# Search over biaxial strain in the (010) plane for the target mean nearest-neighbour distance of SiGeO4 (P2_1/c)

The goal is the biaxial strain in the (010) plane that brings the mean nearest-neighbour distance of SiGeO4 (P2_1/c) to 1.7691 Å, with a tolerance of 0.0020 Å. The runs use PET-MAD-S 1.6 in UPET 0.3.1. We can run calculations only at -2.4, -1.2, 0, +1.2 and +2.4 %.

A first run at 0 % returns 1.7801 Å. The value so far is too high. Since stretching a crystal usually moves its atoms apart, the search moves to -1.2 %, which gives 1.7682 Å. That is within the tolerance, which ends the search after two runs. Between the runs, exactly 1.7691 Å corresponds to about -1.11 % by interpolation.